# Control of the strain along [010] under uniaxial stress to set the density of Y4BiAsO4 (C2/m)

Calculations with PBEsol (VASP) are used to find the strain along [010] under uniaxial stress that brings the density of Y4BiAsO4 (C2/m) to 6.294 g/cm³, within 0.004 g/cm³. Calculations are available only at the following settings: -4.5, -3, -1.5 and 0 %.

The first run, at 0 %, gives 6.262 g/cm³. The result so far is too low. Given that stretching a crystal usually lowers its density, -3 % is chosen next and yields 6.321 g/cm³. The linear estimate is -1.6 %. The nearest setting, -1.5 %, is calculated next and gives 6.292 g/cm³. This lies within the tolerance, and the search ends.